Which of 13 crystals of three elements has a volume per atom of 27.8 Å³, within 0.7 Å³? The volume per atom is calculated for one candidate at a time. The calculations use PBE in VASP 6.6.1. The mean atomic mass is already available for all candidates. The table gives it.

| candidate | mean atomic mass (u) |
|---|---|
| Ga3AsN2 (I-4m2) | 52 |
| ZnGa4O2 (P-3m1) | 54 |
| CaPb2F6 (C2/m) | 63 |
| CsCuS2 (C2/c) | 65 |
| Cd2TeO (Pna2_1) | 92 |
| Ta2B2O (P-3m1) | 80 |
| Zn3GeN (P4mm) | 57 |
| InMoSe3 (P-6m2) | 90 |
| Sc3AuB (P6_3/mmc) | 69 |
| BaTa2Tl3 (P6/mmm) | 185 |
| SiBN (P4/mmm) | 18 |
| SrErAs3 (P6/mmm) | 96 |
| Zn3BH3 (P-6m2) | 30 |

For crystals of three elements, earlier results link two properties. When the mean atomic mass is higher, the volume per atom is mostly larger. The search follows this trend.

ZnGa4O2 is calculated first. The result is 15.2 Å³. The value falls short. So the search moves to a higher mean atomic mass. Next is SrErAs3, with 96 u. It yields 37.1 Å³. The last two results define a straight line. That line meets the target at a mean atomic mass near 78 u. So Ta2B2O is next, at 80 u. It yields 10.7 Å³. A straight line through the last two results puts the target at a mean atomic mass of about 90 u. Among the crystals left, InMoSe3 comes nearest, at 90 u. It gives 27.4 Å³. InMoSe3 reaches 27.4 Å³, close enough to 27.8 Å³. It took four runs to find it.